The aim is to find the pressure that brings the mean nearest-neighbour distance of Cu3Ag3Sn2 (R3m) to 2.6702 Å with a tolerance of 0.0020 Å. Calculations are carried out at the PBEsol level in VASP. No settings other than 0, 1.5, 3, 4.5 and 6 GPa were included in the calculations.

The search begins at 1.5 GPa, where the value is 2.6920 Å. The result to date is too high. It is established that pressure usually brings the atoms closer together, so the search continues with 3 GPa, for which a value of 2.6814 Å is obtained.

A straight line through the last two runs reaches the target at approximately 4.6 GPa. The nearest available setting, 4.5 GPa, gives 2.6714 Å. This value meets the target within the tolerance, and no further calculations are required.